For Al3CuIrMo3 (P3m1), the biaxial strain in the (0001) plane is to be found at which the mean nearest-neighbour distance equals 2.566 Å within 0.002 Å. To this end, a series of calculations is performed in VASP with PBEsol. Runs were possible at -2, -1, 0, +1 and +2 % only, and the discussion below is confined to these settings.

The search begins at +2 %, where the result is 2.578 Å. At 0 %, the calculation gives 2.565 Å. This setting was selected because the preceding value was too high and because stretching a crystal usually moves its atoms apart.

This is sufficiently close to the target value of 2.566 Å, and the search ends here. Interpolation between the calculated points indicates that exactly 2.566 Å would correspond to a setting of about +0.15 %.